Let's find, for Sb2Te3 (single layer), the biaxial strain in its plane at which the mean nearest-neighbour distance is 3.0846 Å, allowing 0.0030 Å either way. The calculations are done with PBE in VASP. The runs available to us cover -3, -1.5, 0, +1.5 and +3 %, and nothing in between.

Our first run is at 0 %, and it returns 3.0534 Å. We are too low at this point. The physics helps here: stretching a crystal usually moves its atoms apart. So we move to +1.5 %, and that gives 3.0687 Å. Drawing a straight line through these two points, the target falls at roughly +3.1 %. We go to +3 %, the closest setting we can use, and get 3.0844 Å. Close enough to 3.0846 Å, and the search ends after three runs.